## A search for transverse speed of sound among crystals of space group P4/mmm

The aim is to find, among 8 crystals of space group P4/mmm, one with a transverse speed of sound of 4.9 km/s, give or take 0.1 km/s. Candidates are calculated one by one with MACE-MPA-0 in MACE 0.3.16.

For every candidate, the mean atomic mass is known in advance, as the table shows.

```
candidate,mean atomic mass (u)
YMgNO,35.8
Sr2ZrRuO6,46.4
MnFePt6,160.2
Sr2TaAlO6,47.9
Ba2ZrHfO6,64.0
LaNbC2,64.0
BaCdO2,70.4
CaMgZr2P4,46.3
```

Earlier results for crystals of space group P4/mmm show that those with a higher mean atomic mass mostly have a lower transverse speed of sound, which helps guide the choice.

The first candidate is Sr2ZrRuO6, with a transverse speed of sound of 3.6 km/s.

That is too low, so a crystal with a lower mean atomic mass is next: YMgNO, whose mean atomic mass is 35.8 u. It gives 4.9 km/s.

That matches 4.9 km/s closely enough, so this crystal is the one.